**Setting the minimum direct gap of Li3PO4 (Pmn2_1) through the biaxial strain in the (100) plane**

The goal is a minimum direct gap of 7.969 eV for Li3PO4 (Pmn2_1), within 0.020 eV. We look for the biaxial strain in the (100) plane that gives it. The runs use HSE06@PBE in GPAW. All structures had already been relaxed with PBE. The values here were calculated on those structures. The catch is that runs exist for -1.5, -0.75, 0, +0.75 and +1.5 % and for nothing in between.

First try: +0.75 %. That gives 7.710 eV. That is too low. One run does not tell us which way to go, so we try +1.5 %. It gives 7.617 eV. Draw a straight line through the last two runs. It hits the target at about -1.34 %. The nearest setting we can use is -1.5 %, and it gives 7.958 eV. That result falls inside the tolerance. The search ends here, with three runs in total.